At which thickness of a film with (001) faces does the electron affinity of KNaTe (Pnma) reach 1.737 eV? A deviation of 0.004 eV is allowed. The runs use PBE in GPAW. The settings at which a calculation may be performed are restricted to 4.7, 9.4, 14.1 and 18.8 Å.

The first result is 1.682 eV. It comes from the run at 9.4 Å. This is too low. One run does not show which way to go. So the second run is at 18.8 Å. It gives 1.745 eV. The results at 9.4 Å and 18.8 Å bracket the target. A run at 14.1 Å lies in between. It gives 1.735 eV. The target is met within the tolerance. That ends the search after three runs.